Which of 13 crystals that contain phosphorus reaches an elastic constant C11 of 89.1 GPa, within 9.0 GPa? PET-OMat-S calculations in UPET 0.3.1 test one candidate at a time.

The formation energy of every candidate is known from earlier calculations and listed below.

```
candidate           formation energy (eV/atom)
HfMnP (P4/nmm)                           -1.04
AlGa2PN2 (P3m1)                          -0.40
Ca2AgAuP2 (P-6m2)                        -0.82
Al3GaInP5 (R3m)                          -0.49
Mn2P (I4/mcm)                            -0.34
ZnCo6P4 (P-6m2)                          -0.54
InP (zinc blende)                        -0.23
AlIn2AsP2 (I-4m2)                        -0.34
In6SbAsP2N2 (P3m1)                        0.08
ScInPN (P3m1)                            -0.67
Ga8SbAs2P5 (R3m)                         -0.33
Al3In3PN5 (P3m1)                         -0.45
Ni2PBr (P-4m2)                           -0.11
```

Earlier results for crystals that contain phosphorus show that a higher formation energy mostly goes with a lower elastic constant C11, which guides the choice. The search starts with Al3GaInP5, which gives 139.6 GPa. The result is too high. Next comes Ga8SbAs2P5, whose formation energy is higher (-0.33 eV/atom). It gives 121.5 GPa. A straight line through the two latest results reaches the target at a formation energy of about -0.04 eV/atom. Next is Ni2PBr, the closest left at -0.11 eV/atom, giving 100.4 GPa. A straight line through the last two results puts the target at a formation energy of about 0.01 eV/atom. Of those left, In6SbAsP2N2 comes nearest (0.08 eV/atom) and gives 86.4 GPa. This is the crystal that was wanted, and the search ends.